Target: a volume per atom of 9.72 Å³ for ScBO3 (R-3c), within 0.01 Å³. Setting varied: pressure. Method: PBEsol in VASP 6.6.1. Keep in mind that the calculations are available at 0, 1.5, 3 and 4.5 GPa and at no other settings.

The first run, at 0 GPa, gives 9.98 Å³.
The current value is too high, and pressure lowers the volume per atom. This points to 3 GPa as the next setting. The run gives 9.80 Å³.
Fitting a straight line to the last two runs gives about 4.3 GPa. The nearest available setting, 4.5 GPa, yields 9.72 Å³.
This falls inside the tolerance, so no further runs are needed. In total the search took three runs.